At which biaxial strain in the (001) plane does the mean nearest-neighbour distance of MgSiAs2 (I-42d) reach 2.4118 Å, within 0.0020 Å? Calculations with HSE06 in the unnamed code answer this. Sampling is restricted to -3, -1.5, 0, +1.5 and +3 %, with nothing in between.

First run: +1.5 %, giving 2.4316 Å. Next is 0 %, chosen because stretching a crystal usually moves its atoms apart and the value so far is too high. It gives 2.4239 Å.

From the last two results, a straight line suggests roughly −2.4 %. The nearest choice is −3 %, which gives 2.4078 Å. The target lies between the results at −3 % and 0 %, so −1.5 % is next. It gives 2.4160 Å. Outcome: no setting qualifies. The target, 2.4118 Å, sits between the results for the adjacent settings −3 % and −1.5 %, and both miss the tolerance. Best is −3 %, at 2.4078 Å. A linear estimate places the target near −2.3 %.

The table gives every run in order of execution.

```
strain (%),mean nearest-neighbour distance (Å)
1.5,2.4316
0,2.4239
-3,2.4078
-1.5,2.4160
```